Aim of this series: the strain along [0001] under uniaxial stress giving ZnSnS2 (R-3m) a minimum direct gap of 0.76 eV within 0.01 eV, found from runs with rev-vdW-DF2 in Quantum ESPRESSO 7.5. Runs were possible only at 0, +1, +2 and +3 %.

First run at 0 %: 0.72 eV. The first run had used a setting at one end of the range, and its result was too low. Only settings on one side were left, so +2 % came next. It gave 0.85 eV.

A straight line through the last two runs reached the target at about +0.6 %. The nearest available setting was +1 %, which gave 0.79 eV. The search ended without a match. The target, 0.76 eV, lay between the results for 0 % and +1 %, two neighbouring settings, yet both missed it by more than the tolerance. +1 % came closest at 0.79 eV. Linear interpolation put the target at roughly +0.6 %.